## Searching crystals of space group Pmmm for a given volume per atom

This section searches 11 crystals of space group Pmmm for a volume per atom of 11.94 Å³, with a tolerance of 0.30 Å³. We compute the volume per atom of one candidate after another with PET-OMat-S in UPET 0.3.1.

Each candidate comes with a known mean atomic mass, listed here.

| candidate | mean atomic mass (u) |
|---|---|
| CsGeI2Br | 108 |
| ScCrH2 | 25 |
| Ni3Pd | 71 |
| AlCoNiPt | 85 |
| Hf4SiGeSn2O16 | 55 |
| Hf2TiNbN4 | 69 |
| AlCoCu | 50 |
| NiAg2Pd | 95 |
| Hf2TaNbGe4 | 115 |
| Ti4TaNb2Al9 | 50 |
| Y2ScAl3N6 | 32 |

Earlier calculations on crystals of space group Pmmm reveal a trend: the crystals with a higher mean atomic mass mostly show a larger volume per atom as well. The search follows this trend.

The search starts with NiAg2Pd. Its volume per atom is 15.34 Å³. The value lies above the target. We therefore choose AlCoNiPt, with a lower mean atomic mass of 85 u, and obtain 12.65 Å³. Since the result exceeds the target, the next candidate has a lower mean atomic mass. We take Ni3Pd (71 u) and find 12.01 Å³. With this crystal the search reaches its goal. It takes three runs in all.